Sifting through crystals that contain aluminium for a given Young's modulus

Among 13 crystals that contain aluminium, the aim is one with a Young's modulus of 87.7 GPa, give or take 6.0 GPa. The Young's modulus is calculated with MACE-MPA-0 in MACE for one candidate after another. Previous calculations supply the volume per atom for all of the candidates, collected here.

| candidate | structure | volume per atom (Å³) |
|---|---|---|
| NaLiAl2O4 | C222_1 | 12.05 |
| Al2Ga3InP6 | P3m1 | 21.77 |
| AlGaIn2Sb3As | Amm2 | 31.44 |
| TiAlCo6 | P4/mmm | 11.58 |
| Hf4Al6AgAu | C2/m | 17.62 |
| ZnAlSbSe | R3m | 27.01 |
| Ti4AlGa3 | Pmmm | 15.78 |
| Al7CoCu4Ir4 | Cmm2 | 13.47 |
| Ti4Al3C6 | P6_3/mmc | 10.76 |
| Al4SbAs2P | R3m | 23.94 |
| Al2Ga4Sb2AsP3 | Cm | 24.11 |
| Al3Cu3AgPt5 | P2/m | 14.28 |
| BaSrAl4Ga4 | C2/m | 22.11 |

Previous results offer a hint for crystals that contain aluminium: where the volume per atom is larger, the Young's modulus is mostly lower.

The search starts with ZnAlSbSe, which gives 57.9 GPa.

To bring the value up, a crystal with a smaller volume per atom is chosen: Al2Ga4Sb2AsP3, at 24.11 Å³. It gives 90.9 GPa.

That matches the target of 87.7 GPa, so this crystal is the one sought.